### Tuning the maximum zone-centre phonon frequency without LO shift of HfTiO4 (I-4m2) by biaxial strain in the (001) plane

Target: a maximum zone-centre phonon frequency without LO shift of 658 cm⁻¹ for HfTiO4 (I-4m2), within 3 cm⁻¹. I vary the biaxial strain in the (001) plane and calculate with PET-MAD-S 1.6, using UPET. Only -0.75, 0, +0.75 and +1.5 % can be computed, so I stay with those.

Starting point 0 %. Result: 676 cm⁻¹.

That is above the target. I cannot yet tell the direction, so I run +1.5 % as well. Result: 640 cm⁻¹.

The last two points, joined by a straight line, put the target near +0.75 %. Closest available: +0.75 %. It gives 658 cm⁻¹.

This is close enough to 658 cm⁻¹. The search ends after three runs.